We require the strain along [010] under uniaxial stress that brings the mean nearest-neighbour distance of Mn2CuBiSe4 (Cm) to 2.4627 Å (tolerance 0.0006 Å). Runs were made with GPAW at the PBEsol level. The settings that can be calculated are -2, -1, 0, +1 and +2 %. Values in between cannot be run.

Starting at 0 %, the value obtained is 2.4566 Å.
With the current result too low, the search moves to +1 %, because stretching a crystal usually moves its atoms apart. The new value is 2.4596 Å.
On a linear estimate the target lies at roughly +2.0 %, so the next run was at +2 %. It gives 2.4625 Å.
This is within tolerance of the target, so the search ends after three runs.